### The mean nearest-neighbour distance of NbCu6Mo (P-6m2) as a function of pressure

We search for the pressure that brings the mean nearest-neighbour distance of NbCu6Mo (P-6m2) to 2.564 Å, with a tolerance of 0.002 Å. Each run uses r2SCAN in VASP. Only the settings 0, 2, 4 and 8 GPa are available for runs.

Starting at 0 GPa gives 2.573 Å. The value so far is too high. Since pressure usually brings the atoms closer together, the next run uses 2 GPa. It gives 2.563 Å. The value is close enough to the target, so the search ends after two runs. The exact value 2.564 Å would lie at about 1.80 GPa, interpolating between the runs.